Which of 15 crystals that contain indium has a maximum zone-centre phonon frequency without LO shift of 617.19 cm⁻¹ within 20.00 cm⁻¹? Maximum zone-centre phonon frequency without LO shift is calculated one candidate at a time with PET-OMat-S in UPET. Mean atomic mass, already known, for each candidate:

| candidate | structure | mean atomic mass (u) |
|---|---|---|
| Sc7InN8 | C2/m | 33.85 |
| InP | zinc blende | 72.90 |
| InPt5Si | P4/mmm | 159.76 |
| In2Pd2Bi | P3m1 | 130.29 |
| ScAl2InN4 | P4/mmm | 33.72 |
| InAu3 | Fm-3m | 176.43 |
| LaInCu2 | Heusler | 95.21 |
| GaIn2As3 | P3m1 | 87.35 |
| MgIn2O4 | spinel | 45.42 |
| AlInAu2Sb4 | P222 | 127.85 |
| AlGa4In3N8 | Pm | 47.65 |
| GaIn2Bi3 | I-4m2 | 154.38 |
| In3SbP2 | Imm2 | 88.03 |
| In4NiCu | P4/mmm | 96.92 |
| Ca3In | Fm-3m | 58.76 |

Previous results for crystals that contain indium mostly pair a higher mean atomic mass with a lower maximum zone-centre phonon frequency without LO shift, and candidates are chosen accordingly.

Candidate 1 is InAu3, with a maximum zone-centre phonon frequency without LO shift of 115.92 cm⁻¹. Since the target is undershot, the next candidate is Ca3In, whose mean atomic mass is lower at 58.76 u, and it returns 178.27 cm⁻¹. Since the result falls short, the next pick has a lower mean atomic mass: ScAl2InN4 at 33.72 u, yielding 727.66 cm⁻¹. A straight line through the last two results gives a mean atomic mass of about 38.75 u. The nearest candidate left, Sc7InN8 with 33.85 u, gives 620.27 cm⁻¹. Close enough to 617.19 cm⁻¹, so this is the crystal sought.